# Selecting a crystal from crystals that contain germanium by its band gap

The aim of this numerical experiment is to find, among 16 crystals that contain germanium, one whose band gap is 3.44 eV within 0.20 eV. The band gap is calculated with HSEsol in the unnamed code, one candidate at a time. The crystal structures were taken from an earlier relaxation with PBEsol.

Already available for every candidate is the mean atomic mass, listed in the following table.

```
candidate          mean atomic mass (u)
MgTiGeO5 (Amm2)                      28
GeSe4C (C2/m)                        67
Zr3Ge3N8 (Imm2)                      43
Si3Ge5Sn2 (R3m)                      68
In2Ge2O7 (C2/m)                      44
MgGeN2 (P3m1)                        31
Ge3Sn3N8 (Imm2)                      49
CaCoNiGe2 (I-4m2)                    61
ZrHfGe2O6 (Pmm2)                     51
Ge3N4 (I-43d)                        39
ZrHf2GeO8 (Pmm2)                     54
Ge2CO6 (C2)                          28
Si3Ge3N8 (C2)                        30
GeSb2Te3Se (Imm2)                   111
InGeSbSe4 (I-4m2)                    89
ZrHfGe2O8 (C222)                     45
```

The choice of candidate follows a trend seen in earlier results for crystals that contain germanium: where the mean atomic mass is higher, the band gap is mostly smaller.

We begin with Si3Ge5Sn2, and the calculation gives 0.20 eV. To raise the value toward the target, a crystal with a lower mean atomic mass is chosen next: MgTiGeO5, at 28 u, which gives 4.38 eV. By a straight line through the last two results, the target lies near a mean atomic mass of 37 u. Ge3N4 comes closest among the rest (39 u) and gives 3.32 eV. That agrees with the target of 3.44 eV closely enough, so this is the crystal in question, and the search stops.